## Mean nearest-neighbour distance among crystals of space group C2/m

Exercise: which of 11 crystals of space group C2/m has a mean nearest-neighbour distance of 1.214 Å, within 0.006 Å? The mean nearest-neighbour distance is calculated one candidate at a time with PBE+D3(BJ) in GPAW. Each candidate's mean atomic mass, known in advance, is given below.

| candidate | mean atomic mass (u) |
|---|---|
| MgCdH4O4 | 20.5 |
| GeSn2Se6 | 87.1 |
| ZrHf2S6 | 71.2 |
| Mg2ZnCl6 | 36.3 |
| Pt2Se3S | 109.9 |
| Hg3Bi2S2Cl8 | 91.2 |
| TiSn4S10 | 56.2 |
| Zn3Bi2S2Cl8 | 64.1 |
| ZrSnS4 | 56.4 |
| HfSn4S10 | 64.9 |
| Cd3Bi2S2Cl8 | 73.5 |

The choice is guided by a trend seen in earlier results for crystals of space group C2/m: a higher mean atomic mass mostly comes with a larger mean nearest-neighbour distance.

We begin with Zn3Bi2S2Cl8 and obtain 2.550 Å.

The value exceeds the target, so the choice moves to a lower mean atomic mass. MgCdH4O4 (20.5 u) gives 1.217 Å.

Since this agrees with the target 1.214 Å, the crystal sought has been found.